At which biaxial strain in the (001) plane does the band gap of TiVP4O14 (P1) come to 0.25 eV, within 0.01 eV? I answered this with calculations using PBE in VASP. Only -2, -1, 0 and +2 % can be used as settings.

A first run at +2 % results in 0.15 eV. The value from the first run, taken at an end of the range, was too low. The settings left to try all lie on the same side of it. Of these, 0 % is next, with a result of 0.16 eV. Since the last step did not go far enough, I moved on to −1 % and obtained 0.21 eV. A straight line through the last two runs reaches the target at about −1.8 %. The nearest available setting is −2 %, which gives 0.25 eV. This falls within the tolerance, which ends the search after four runs.